## Finding the biaxial strain in the (001) plane at which WSi2 (I4/mmm) reaches a target in-plane stress

At which biaxial strain in the (001) plane does the in-plane stress of WSi2 (I4/mmm) reach 5.08 GPa, within 1.00 GPa? This section answers the question with PBE calculations in Quantum ESPRESSO 7.5. Calculations are available only at -2, -1, +1 and +2 %.

Beginning at +2 %, the calculation returns 9.25 GPa.

It is known that more stretching needs more tensile stress. Given a result that is too high, the search continued with −1 %, which gave −5.29 GPa.

A straight line through the last two runs reaches the target at about +1.1 %. The nearest available setting is +1 %, which gives 4.83 GPa.

The value falls within the tolerance, which ends the search after three runs.